# Search over the pressure for a target mean nearest-neighbour distance of CaZn2 (Imma)

The aim of this part was to find the pressure at which the mean nearest-neighbour distance of CaZn2 (Imma) reached 2.731 Å, within 0.002 Å. To answer this, calculations were run with PBEsol in GPAW. For this question, the available settings were 0, 1, 2 and 3 GPa, and each run used one of these values.

The first run, at 2 GPa, gave 2.716 Å. At this point the value was too low. From physics, pressure usually brings the atoms closer together. Following this, 0 GPa was run next and gave 2.749 Å. From a straight line through the two most recent runs, the target lay at about 1.1 GPa. The next run was made at 1 GPa, the nearest available setting, and gave 2.732 Å. This was within the tolerance of the target, so the search ended.

All the runs described above are listed in the table below, in the order in which they were carried out.

| pressure (GPa) | mean nearest-neighbour distance (Å) |
|---|---|
| 2 | 2.716 |
| 0 | 2.749 |
| 1 | 2.732 |